Let's find which of 12 crystals that contain tin reaches a band gap of 0.461 eV, within 0.100 eV. The band gap of each candidate comes from HSE06@PBE in GPAW, one at a time. We took the structures as relaxed with r2SCAN and then ran the calculations on them.

For each candidate the mean atomic mass is already available, as listed below.

```
candidate      structure  mean atomic mass (u)
MgSi2SnO6           C2/c                    30
SiGeSn2O8            I-4                    39
Zn2CdSnTe2Se2       Cmm2                    97
Ge4Sn4Te7Se           Cm                   109
Si5Ge3Sn2             Cm                    60
MgGeSnO5            Amm2                    37
Cs2SnBr6           Fm-3m                    96
ZrGeSn2Se4S4          C2                    70
Sn3N4               P31c                    59
K2SnBr6           P4/mnc                    75
Si9Sn                I-4                    37
Sr2ZrSnO6         P4/mbm                    48
```

We can lean on what is known for crystals that contain tin. There, those with a higher mean atomic mass have mostly shown a smaller band gap, and this guides the choice. First we calculate Sr2ZrSnO6. The result is 4.628 eV. The result is above the target, so we pick a crystal with a higher mean atomic mass, namely Ge4Sn4Te7Se at 109 u, and get 0.525 eV. That meets the target of 0.461 eV within the tolerance, so this crystal is the answer. The search took two runs.